# Tuning the strain normal to the plane of Mg5Hg3Se4S4 (R3m) through the biaxial strain in the (0001) plane

Which biaxial strain in the (0001) plane gives Mg5Hg3Se4S4 (R3m) a strain normal to the plane of −2.329 %? We accept any result within 0.200 %. To find out, we run PBE calculations in VASP. Keep in mind that only a few settings are available. They are -3, -1.5, +1.5 and +3 %.

First we try −1.5 %. We obtain 1.216 %. The current value is too high. Here the physics helps, since a crystal that is stretched in a plane usually gets thinner across it. The next setting is therefore +3 %. It gives −2.295 %. This value lies within the tolerance. The search ends after two runs.